The task was to find the biaxial strain in the (001) plane at which the volume per atom of Cu3Pd (Cu3Au type) reached 12.33 Å³, within 0.01 Å³. This was answered with calculations using PBEsol in VASP 6.6.1. Calculations were possible only at -0.8, 0, +0.8 and +1.6 %, so the search was restricted to these settings.

At 0 %, the first calculation gave 12.22 Å³. The value at that point was too low. Since stretching a crystal usually gives it more volume, the next run used +0.8 %, which gave 12.28 Å³. Drawing a straight line through the last two results gave about +1.47 % for the target. The run at +1.6 %, the nearest possible setting, gave 12.33 Å³. With this result inside the tolerance, the search was complete after three runs.